# Finding the pressure that gives PbSb2As2O9 (I4/mmm) a chosen volume per atom

For PbSb2As2O9 (I4/mmm), the volume per atom should reach 15.079 Å³, give or take 0.200 Å³. The setting varied is the pressure, and each run uses PBE in CP2K 2026.2. Runs are available only at the following settings: 0, 2.5, 5 and 10 GPa.

At 0 GPa, the starting point, the result is 16.010 Å³. At this point the value is too high. We know that pressure lowers the volume per atom. Following that, the next choice is 2.5 GPa, and the result is 15.555 Å³. A linear estimate from the last two runs points to about 5.1 GPa. The run is made at 5 GPa, the nearest available setting, and yields 15.112 Å³. That falls within the tolerance, which completes the search in three runs.

For reference, here are all the runs described above, in the order they were carried out.

\begin{tabular}{lr}
\hline
pressure (GPa) & volume per atom (Å³) \\
\hline
0 & 16.010 \\
2.5 & 15.555 \\
5 & 15.112 \\
\hline
\end{tabular}